For CdSiAsP (Cc), we vary the share of Si replaced by Ge until the lattice parameter c matches 6.89 Å to within 0.01 Å, calculated with SevenNet-l3i5 in SevenNet 0.13.0. The accessible settings are restricted to 0, 25, 50, 75 and 100 %.

A first calculation at 0 % returns 6.73 Å. The first run used a setting at one end of the available range and gave a value below the target, so only settings on one side remain. The next run, at 50 %, gives 6.84 Å. A linear estimate from the last two points places the target near 73 %. We run the closest setting, 75 %, and obtain 6.89 Å. This lies within the tolerance, and the search ends after three runs.

Below, the runs appear in the order in which they were made.

```
share replaced (%)  c (Å)
0                    6.73
50                   6.84
75                   6.89
```